The task: among 11 crystals of space group P4_2/mnm, find one with a formation energy of -1.09 eV/atom, within 0.07 eV/atom. Each candidate is calculated in turn with r2SCAN in VASP.

Below is the mean nearest-neighbour distance of each candidate, taken from earlier calculations.

| candidate | mean nearest-neighbour distance (Å) |
|---|---|
| HfNi4P2 | 2.290 |
| CuBi2O6 | 2.050 |
| Ga3Fe | 2.352 |
| BeS | 2.088 |
| VO2 | 1.903 |
| Al3Ru | 2.442 |
| SiC | 1.859 |
| GaP | 2.341 |
| ZnBi2O6 | 2.092 |
| WO2 | 1.970 |
| HgBi2O6 | 2.139 |

Earlier results for crystals of space group P4_2/mnm show a trend. Those with a larger mean nearest-neighbour distance mostly have a higher formation energy. This guides the choice.

First up: WO2, with a formation energy of -2.02 eV/atom. This falls short. A larger mean nearest-neighbour distance should help, so HfNi4P2 is tried. Its mean nearest-neighbour distance is 2.290 Å, its result -0.81 eV/atom. Above target, so the search turns to a smaller mean nearest-neighbour distance. ZnBi2O6 has 2.092 Å and gives -1.08 eV/atom. Close enough. This is the crystal with a result near -1.09 eV/atom, and no more candidates are needed.